Using r2SCAN+rVV10 in VASP, we searched among 9 sheets that contain germanium for one whose effective electron mass is 0.518 mₑ, allowing a deviation of 0.020 mₑ, and calculated the candidates one by one.

For each of the candidates, the band gap is available from previous calculations, as shown below.

```
candidate             form  band gap (eV)
ScGeBiTe4     single layer           1.04
GeSnSb4Te8    single layer           0.61
Ge2Sb4Te5Se3  single layer           0.75
Ge5Sn3Se4S4       2 layers           0.63
GeSn2Se3S3        2 layers           0.69
GeSnS3        single layer           2.23
GeO               2 layers           1.78
GeH               2 layers           1.46
ZnGeSn2O4     single layer           2.71
```

Since earlier work on sheets that contain germanium found that a larger band gap usually accompanies a larger effective electron mass, the candidates were chosen with this in mind. A first calculation, for GeSnSb4Te8, yielded an effective electron mass of 0.096 mₑ. The result was too low. We therefore chose a candidate with a larger band gap, ScGeBiTe4 with 1.04 eV, and obtained 0.530 mₑ. With this result the sought crystal had been found, and no further candidates were examined.